At what pressure does the lattice parameter a of Ta3VS10 (Pmm2) come to 4.574 Å, to within 0.003 Å? I looked for it with PBE, run in VASP. At the moment the only settings I can compute are 0, 1, 2, 3 and 4 GPa.

I started at 0 GPa. That gives 4.618 Å. Right now the value is too high. Since pressure usually shortens the lattice parameters, I moved to 2 GPa. The value there is 4.587 Å.

Drawing a straight line through the last two points puts the target near 2.8 GPa. The nearest setting I can use is 3 GPa. It gives 4.572 Å. That is within the tolerance, so the search stops here.